This search asks at which pressure TiNbAlRu (F-43m) reaches a density of 7.12 g/cm³, within 0.02 g/cm³. VASP with PBE supplies the values. Only the settings 0, 2.5, 5, 7.5 and 10 GPa are available for a run, and the search stays within them.

The first run, at 0 GPa, gives 7.03 g/cm³. So far the value is too low. We know that pressure raises the density. This points to 5 GPa as the next setting, and it yields 7.23 g/cm³. The last two runs, joined by a straight line, point to about 2.2 GPa. At 2.5 GPa, the nearest available setting, we find 7.13 g/cm³. The result falls within the tolerance, which completes the search.